To identify, among 12 crystals of space group Pm, a crystal with an effective hole mass of 0.378 mₑ to within 0.040 mₑ, PBE calculations in SIESTA 5.4.2 are carried out for one candidate after another. The geometries used here are those obtained from an earlier relaxation with PBEsol. Earlier calculations give the minimum direct gap of each candidate, as listed in the table below.

| candidate | minimum direct gap (eV) |
|---|---|
| MgCdCu4Si2Se8 | 0.76 |
| Hf2SiGeO8 | 2.48 |
| BaTi2PbO6 | 1.99 |
| ZrSi5N8 | 2.73 |
| Si7Ge8Sn | 0.38 |
| Al6Sb5As | 0.80 |
| BaZr2PbO6 | 3.47 |
| BaHf2PbO6 | 3.97 |
| HfSi5N8 | 3.04 |
| Sc2GaBN4 | 1.85 |
| Al2GaBN4 | 3.83 |
| Zn2Pb2Te3S | 0.57 |

Which candidate to try is decided with reference to crystals of space group Pm, for which earlier work shows that a larger minimum direct gap is mostly accompanied by a larger effective hole mass.

For Hf2SiGeO8, the first crystal calculated, the effective hole mass is 1.806 mₑ.

Being too high, the result points towards a smaller minimum direct gap. The choice falls on Si7Ge8Sn (0.38 eV), which gives 0.146 mₑ.

Joining the last two results by a straight line suggests a minimum direct gap near 0.67 eV. Among those left, MgCdCu4Si2Se8 (0.76 eV) is the nearest and gives 0.357 mₑ.

The result agrees with the target of 0.378 mₑ to within the tolerance, so this crystal is the one required.